**Finding the biaxial strain in the (010) plane that gives TaWMo4P6 (Pmm2) a target mean nearest-neighbour distance**

The question addressed here is what biaxial strain in the (010) plane gives TaWMo4P6 (Pmm2) a mean nearest-neighbour distance of 2.432 Å, to within 0.001 Å. Each step is a calculation with PBEsol, carried out in VASP. The available settings are limited to -1.6, -0.8, 0, +0.8 and +1.6 %.

Starting at 0 %, the value obtained is 2.443 Å. It is known that stretching a crystal usually moves its atoms apart. As the value at this point was too high, −1.6 % was chosen next and returned 2.432 Å. That lies close enough to 2.432 Å, and the search stops after two runs.